Here we search for the share of K replaced by Na that gives KInTe2 (I4/mcm) a lattice parameter c of 7.2882 Å, within 0.0070 Å, using r2SCAN in VASP. Keep in mind that runs can be done at 0, 25, 50, 75 and 100 % and nowhere in between.

Start with 100 %: the result is 7.2510 Å. The first result, taken at an end of the range, was too low. That leaves settings on one side only, so we go on with 75 %, which yields 7.2896 Å. This meets the target within the tolerance, and the search ends.